# Exercise: choosing among crystals that contain tungsten by effective hole mass

Among 10 crystals that contain tungsten, we seek an effective hole mass of 0.839 mₑ, within 0.010 mₑ. Each trial is one LDA calculation in SIESTA. A separate method, PBE+D3(BJ), was used to relax the structures first.

Start from minimum direct gap, known for each candidate from earlier calculations.

| candidate | structure | minimum direct gap (eV) |
|---|---|---|
| WMo3Se2S6 | Pm | 1.308 |
| W3MoTe3Se4S | Pm | 0.827 |
| WMo2SeS5 | P3m1 | 1.528 |
| WMoO4 | Cm | 1.314 |
| WMo3Se8 | Pmm2 | 1.122 |
| WMoSe3S | Pmn2_1 | 1.185 |
| WMo3S8 | Pmm2 | 1.440 |
| WMo3Se4S4 | Cm | 1.323 |
| W3MoSe8 | Imm2 | 1.274 |
| WMoS4 | Cm | 1.599 |

For crystals that contain tungsten, earlier results show that those with a larger minimum direct gap mostly have a smaller effective hole mass, so the choice follows minimum direct gap.

Calculating WMoS4 first yields an effective hole mass of 0.648 mₑ. This is too low, so a crystal with a smaller minimum direct gap comes next: WMo3Se4S4, with a minimum direct gap of 1.323 eV. It gives 0.801 mₑ. The last two results, on a straight line, meet the target at a minimum direct gap of about 1.254 eV. Nearest among those left: W3MoSe8, 1.274 eV, giving 0.837 mₑ. This crystal meets the tolerance and ends the search.